Calculations with rVV10 in VASP were used to establish at which strain along [1-100] under uniaxial stress the density of WMoTe2S2 (P-6m2) comes to 7.62 g/cm³, with a tolerance of 0.01 g/cm³. Of all conceivable settings, runs are possible only at -4.5, -3, -1.5 and 0 %.

An initial calculation at 0 % resulted in 7.43 g/cm³. It is known that stretching a crystal usually lowers its density. Because the current value is too low, -3 % was chosen next, and it yielded 7.56 g/cm³. From a straight line through the last two points, the target is expected at approximately -4.4 %, so the nearest available setting, -4.5 %, was used next, giving 7.62 g/cm³. The target of 7.62 g/cm³ is thereby met within the tolerance, and the search was stopped.